Among 9 crystals of three elements, a crystal with a mean nearest-neighbour distance of 2.753 Å, within 0.010 Å, was sought by calculating the mean nearest-neighbour distance of one candidate after another with MACE-MPA-0 in MACE. Each candidate's mean atomic mass, which is known in advance, appears in the following table.

```
candidate,structure,mean atomic mass (u)
Hf2ZnPd,P4/mmm,132.19
Ti7Al4Ru3,P4mm,53.30
LuAuGe,P6_3mc,148.19
GaIn2Sb3,C222_1,110.77
HgPbSe2,P3m1,141.43
TaNb4P5,C2/m,70.74
Ta2WB6,R-3m,67.84
Nb5Cu4Si4,I4/m,63.93
PdPtSn2,Pmn2_1,134.73
```

Among crystals of three elements, a higher mean atomic mass has in earlier results mostly gone with a larger mean nearest-neighbour distance, which served as a guide in choosing the next candidate.

For Hf2ZnPd, the first crystal calculated, the mean nearest-neighbour distance is 2.871 Å. The result lies above the target, and the search moves to a lower mean atomic mass. For GaIn2Sb3 (110.77 u) the calculation yields 2.750 Å. Its result meets the target of 2.753 Å within the tolerance, which identifies it as the crystal sought.